Searching films that contain mercury for a target electron affinity

Which of 14 films that contain mercury has an electron affinity of 4.41 eV, within 0.04 eV? We calculate the electron affinity one candidate at a time with PBEsol in GPAW. For each candidate, we already know the band gap from previous calculations. The table collects these values.

```
candidate          crystal structure                   film  band gap (eV)
Zn5HgTe6(010)                     Cm                 13.0 Å          1.335
Hg3Te2Se(11-20)                 P3m1                  9.0 Å          0.610
MgHg2Te3(100)                  I-4m2                  9.2 Å          1.067
MgHg2SeS2(100)                 I-4m2                  6.3 Å          1.081
HgTe(110)                zinc blende                  4.6 Å          1.324
MnHgTeSe(11-20)                 P3m1                  6.6 Å          0.187
ZnHg2Te2Se(100)                 Imm2                  4.4 Å          1.289
HgSnN2(11-20)                   P3m1                  5.3 Å          0.280
ZnHgSe2(11-20)                  P3m1                  8.3 Å          1.268
KHgSe(001)                         –  7 Å, K at the surface          0.965
Cd2HgTe2Se(11-20)               P3m1                  6.8 Å          1.184
Mg3HgTe2S2(11-20)               P3m1                  8.6 Å          1.865
ZnHgS2(11-20)                      –  8 Å, S at the surface          1.422
CdHgTeS(11-20)                  P3m1                  6.5 Å          1.490
```

Among films that contain mercury, a larger band gap mostly goes with a smaller electron affinity, according to earlier results. This guides which candidate we try.

We begin with MgHg2Te3(100) and obtain an electron affinity of 4.14 eV. The result is too low. Next comes KHgSe(001), whose band gap is smaller at 0.965 eV, and it yields 2.34 eV. KHgSe(001) moves the result away from the target, which shows the limits of the band gap as a guide. We need a higher result, so we take MnHgTeSe(11-20), with a smaller band gap of 0.187 eV. The calculation gives 4.61 eV. A straight line through the last two results puts the target at a band gap of about 0.256 eV. Of the crystals left, HgSnN2(11-20) comes nearest, with 0.280 eV. It gives 4.96 eV. For HgSnN2(11-20), the value goes the wrong way, which shows that the band gap is not all that counts. Since the value is too high, we try Hg3Te2Se(11-20), which has a larger band gap (0.610 eV). It gives 4.42 eV. That makes this crystal the one we want, and we stop here.